## Finding a crystal with a set bulk modulus among crystals of three elements

This search runs through 9 crystals of three elements one by one. It stops at a bulk modulus of 50.23 GPa, within 7.00 GPa. All calculations use PBE in the unnamed plane-wave code.

Known values of the volume per atom, from earlier calculations, are as follows:

```
candidate	volume per atom (Å³)
Na4LiH5 (I4/mmm)	13.0
Ga3SbAs2 (Pm)	25.8
Y6AlN7 (C2/m)	14.0
GaFe3C (Pm-3m)	10.6
Ba3SrSi8 (R32)	25.1
SnSiO4 (Cmmm)	10.2
TiNiGe (half-Heusler)	15.2
FeCo2Ni (P4/mmm)	11.1
HfSnO4 (C2/m)	14.3
```

Among crystals of three elements, a larger volume per atom mostly goes with a lower bulk modulus. Earlier results show this. The choice of candidate follows it.

Candidate one is SnSiO4. Result: 222.12 GPa. The value lies above the target. A candidate with a larger volume per atom is needed. Ba3SrSi8, at 25.1 Å³, gives 53.85 GPa. The result matches 50.23 GPa. This crystal is the answer.